The aim was to find the pressure for which the mean nearest-neighbour distance of GaCdCuO3 (P3m1) equals 2.068 Å within 0.002 Å. All runs used AM05+U in VASP. Calculations are available only at the following settings: 0, 4, 8 and 12 GPa.

An initial calculation at 0 GPa yields 2.091 Å. Because pressure usually brings the atoms closer together, a value that is too high indicates on which side the target lies. The next run was therefore made at 8 GPa and yielded 2.067 Å. The tolerance is thus satisfied, and the search terminates after two runs. The exact target of 2.068 Å corresponds, by interpolation between the runs, to about 7.67 GPa.